Which biaxial strain in the (001) plane gives Hg8Te7Se (Pmm2) a density of 7.973 g/cm³, to within 0.010 g/cm³? Calculations with Stillinger-Weber in LAMMPS are used to find out. Consider only -2.4, -1.2, 0, +1.2 and +2.4 %, since runs at any other setting are not possible here.

The run at 0 % returns 8.113 g/cm³. The value so far is too high. Since stretching a crystal usually lowers its density, the next setting is +1.2 %. It gives 8.042 g/cm³. A straight line through the last two runs reaches the target at about +2.4 %. The nearest available setting is +2.4 %, which gives 7.974 g/cm³. The result is within the tolerance of the target value, so no further run is needed. The search took three runs.